The search seeks, among 16 crystals of space group P-62m that contain nitrogen, one with a mean nearest-neighbour distance of 1.96 Å to within 0.02 Å, calculating each candidate in turn with PBEsol in VASP. Known values of mean atomic mass for the candidates are as follows.

<table>
<tr><th>candidate</th><th>mean atomic mass (u)</th></tr>
<tr><td>Ba2H3NO6</td><td>32.31</td></tr>
<tr><td>Ta5NbN6</td><td>90.14</td></tr>
<tr><td>Zr3HfCr2N6</td><td>53.35</td></tr>
<tr><td>Ta4Ru2C3N3</td><td>83.67</td></tr>
<tr><td>Ta2VN3</td><td>75.81</td></tr>
<tr><td>Y3Te3N</td><td>94.79</td></tr>
<tr><td>Sb3Te3N</td><td>108.87</td></tr>
<tr><td>VN</td><td>32.47</td></tr>
<tr><td>TiTaWN3</td><td>75.78</td></tr>
<tr><td>Sc3Se3N</td><td>55.11</td></tr>
<tr><td>WN</td><td>98.92</td></tr>
<tr><td>Hf2NbMo3N6</td><td>68.48</td></tr>
<tr><td>Ta4Nb2C3N3</td><td>82.31</td></tr>
<tr><td>RuN</td><td>57.54</td></tr>
<tr><td>MoN</td><td>54.98</td></tr>
<tr><td>NbV2N3</td><td>39.47</td></tr>
</table>

In earlier results for crystals of space group P-62m that contain nitrogen, those with a higher mean atomic mass mostly showed a larger mean nearest-neighbour distance. Candidates are chosen with this in mind.

The first calculation, of Ta5NbN6, yields 2.08 Å. To lower the result, Ta4Nb2C3N3, with a lower mean atomic mass of 82.31 u, is calculated next: 2.23 Å. Contrary to the rule of thumb, Ta4Nb2C3N3 departs further from the target, showing that mean atomic mass does not decide alone. To lower the result, RuN, with a lower mean atomic mass of 57.54 u, is calculated next: 1.97 Å. This crystal meets the criterion, and the search concludes after three runs.